## Matching a wanted band gap among crystals with the antifluorite structure

Which of 9 crystals with the antifluorite structure has a band gap of 4.190 eV, within 0.100 eV? To answer this, the candidates are calculated one at a time with HSEsol in VASP. The structures used here come from an earlier relaxation with PBEsol.

The candidates and their known values of mean atomic mass are shown below.

| candidate | mean atomic mass (u) |
|---|---|
| Cu2S | 53 |
| Na2S | 26 |
| Li2Se | 31 |
| K2S | 37 |
| Li2S | 15 |
| Li2Te | 47 |
| Ag2S | 83 |
| Mg2Si | 26 |
| K2Se | 52 |

The choice is guided by earlier results. For crystals with the antifluorite structure, those with a higher mean atomic mass mostly show a smaller band gap.

Ag2S is the first candidate. Its band gap is 0.000 eV. This is too low. So the next candidate should have a lower mean atomic mass. It is Li2Se, with a mean atomic mass of 31 u. It gives 3.729 eV. Since this is too low, Na2S is chosen next. Its mean atomic mass, 26 u, is lower. It gives 3.435 eV. The result for Na2S goes the wrong way. The mean atomic mass is therefore not the only factor. The search continues. To bring the value up, the next candidate has a lower mean atomic mass: Li2S (15 u). The result is 4.207 eV. So this crystal meets the target of 4.190 eV. The search stops.